Which of 9 crystals that contain indium has a mean nearest-neighbour distance of 1.971 Å, within 0.030 Å? Candidates are calculated one at a time with PBEsol in Quantum ESPRESSO. The mean atomic mass of each candidate is already known and is listed below.

| candidate | structure | mean atomic mass (u) |
|---|---|---|
| AlGaIn2Se6 | Cm | 80 |
| Sc3GaInN5 | I4mm | 39 |
| AlIn2AsP2 | Imm2 | 66 |
| Zr4In5Co2 | P2/m | 96 |
| Sc4InBN6 | Cm | 32 |
| Al7InN8 | P-3m1 | 26 |
| LiIn2Ru | Heusler | 84 |
| AlInP2 | I-42d | 51 |
| In3SbAsP | Cm | 95 |

Guiding the choice: in earlier results for crystals that contain indium, those with a higher mean atomic mass mostly had a larger mean nearest-neighbour distance.

1. First candidate: AlGaIn2Se6, with a mean nearest-neighbour distance of 2.519 Å.
2. Too high. Next is Sc4InBN6, which has a lower mean atomic mass (32 u), giving 1.960 Å.

That meets the target: Sc4InBN6 comes out at 1.960 Å. Total: two runs.